The search covers 11 crystals that contain bismuth for a band gap of 1.248 eV, within 0.100 eV. Each candidate is run separately with PBEsol in ABINIT. Before these calculations, the crystal structures had been relaxed with PBE. Below, the mean atomic mass of each candidate, known in advance.

```
candidate         structure  mean atomic mass (u)
NaBiS2               P4/mmm                    74
ScGaBi2O6                R3                    63
ScBiO3     cubic perovskite                    60
Ba3SrBi2               Immm                   153
AlInBiP                Pmm2                    95
LaBiS3                 P3m1                    89
GaBiO3                  R3c                    65
NiRuBi2               P-3m1                   144
GaBi3O6                  R3                    79
ScBiO3                  R3c                    60
ScBi              rock salt                   127
```

Among crystals that contain bismuth, those whose mean atomic mass is higher have mostly shown a smaller band gap in earlier results. The search uses this as a guide.

1. The search starts with AlInBiP, which gives 0.000 eV.
2. The result is too low. Next comes ScGaBi2O6, whose mean atomic mass is lower (63 u). It gives 2.958 eV.
3. A straight line through the two latest results reaches the target at a mean atomic mass of about 81 u. Next is GaBi3O6, the closest left at 79 u, giving 2.176 eV.
4. The linear estimate from the last two results is a mean atomic mass of about 98 u. The closest remaining candidate is LaBiS3, at 89 u: 1.552 eV.

Search closed without a match. The results so far and the search rule place the wanted crystal at a mean atomic mass between 89 u and 95 u, but none of the untried candidates falls in that range. The closest result was that of LaBiS3, at 1.552 eV.